The target is a mean nearest-neighbour distance of 2.631 Å for GaSb (wurtzite), to within 0.001 Å. Runs with PBEsol in VASP at different values of the strain along [11-20] under uniaxial stress are used to locate it. The calculations are restricted to the following settings: -1.5, -1, -0.5 and 0 %.

A first calculation at 0 % gives a value of 2.643 Å. With the value too high, the choice of the next setting follows from the fact that stretching a crystal usually moves its atoms apart. Accordingly, −1 % is tried next, and it yields 2.635 Å. Based on a linear estimate through the last two runs, the target should lie at about −1.50 %. At −1.5 %, the nearest available setting, the result is 2.632 Å. Since this matches the target of 2.631 Å within the tolerance, no further runs are needed.